For PbS (P6_3mc), I look for the thickness of a film with (10-10) faces at which the electron affinity comes to 4.15 eV, within 0.01 eV, using PBE in GPAW 26.7.0. I can run the calculations at 3.6, 7.1, 10.7 and 14.2 Å and at no other settings.

My first run is at 14.2 Å. It gives 4.23 eV.

The first run was made at an extreme of the available settings, and the value obtained was too high. Only the settings on one side therefore remain, and 10.7 Å is taken next. It gives 4.15 eV. It falls within the tolerance, which ends the search after two runs.